### Biaxial strain in the (001) plane as a control on the density of Ti2N (rutile)

The aim here is to find the biaxial strain in the (001) plane at which Ti2N (rutile) attains a density of 5.274 g/cm³, to within 0.009 g/cm³. The density is computed with LDA in VASP. No settings other than -2.4, -1.6, -0.8 and 0 % were considered in the runs.

A first calculation at 0 % gives a value of 5.150 g/cm³. The current value is too low, and the physics offers a clear guide here: stretching a crystal usually lowers its density. Following this, the search turns to -1.6 %, where the value is 5.271 g/cm³. With the result now inside the tolerance, the search ends. It required two runs in all.